At which biaxial strain in its plane does the minimum optical phonon frequency of C (single layer) reach 838.7 cm⁻¹, within 0.6 cm⁻¹? We answer this with a series of LDA calculations in SIESTA. Because the runs could be performed only at -2.4, -1.2, 0, +1.2 and +2.4 %, the search for the wanted value is restricted to these settings.

We begin at +2.4 %, which yields 840.2 cm⁻¹. With the first run at a limit of the range and its value too high, the search could move in one direction only. It turned next to 0 %, and the result was 835.1 cm⁻¹. Following a linear estimate of about +1.7 % from the last two runs, we take the closest available setting, +1.2 %, which gives 838.7 cm⁻¹. The value is therefore acceptable, and the search concludes after three runs in total.

All of these runs are collected in the following table in the order in which they were carried out.

```
strain (%),min. optical phonon at Γ (cm⁻¹)
2.4,840.2
0,835.1
1.2,838.7
```